To establish the biaxial strain in the (0001) plane at which the volume per atom of Nb2TeSeS2 (R3m) equaled 20.936 Å³ to within 0.060 Å³, a series of PBE+D3(BJ) calculations was run in VASP 6.6.1. Only the settings -1.5, -0.75, 0, +0.75 and +1.5 % were available for the calculations.

At -0.75 %, the initial run resulted in 20.492 Å³.

The value obtained so far was too low. Since stretching a crystal usually gives it more volume, the search moved to 0 %, which gave 20.769 Å³.

A linear estimate from the last two runs placed the target near +0.45 %. The run at +0.75 %, the closest available setting, yielded 21.045 Å³.

Although the target of 20.936 Å³ lay between the results for the neighbouring settings 0 % and +0.75 %, neither was within the tolerance, and the search therefore found no suitable setting. The best result was 21.045 Å³, for +0.75 %. Interpolating linearly between the two gave an estimate of about +0.45 %.

Each run reported above appears in the table below, listed in the order in which it was made.

| strain (%) | volume per atom (Å³) |
|---|---|
| -0.75 | 20.492 |
| 0 | 20.769 |
| 0.75 | 21.045 |